This entry determines, by calculations with PET-OMAD-S in UPET, the share of Na replaced by Ag that brings the density of NaLiS (half-Heusler) to 4.02 g/cm³ within 0.10 g/cm³. The available runs are limited to the settings 0, 25, 50 and 75 %.

The initial run is made at 25 % and gives 2.46 g/cm³.
Since the result is too low and its trend with the setting is not yet known, a further run follows at 50 %, with 3.19 g/cm³.
From the last two runs, a linear estimate puts the target at about 78 %. At 75 %, the nearest setting to this, the result is 3.96 g/cm³.
The result meets the target within the tolerance, and the search stops here, after three runs.

All runs are summarised in the table below, in chronological order.

```
share replaced (%)	density (g/cm³)
25	2.46
50	3.19
75	3.96
```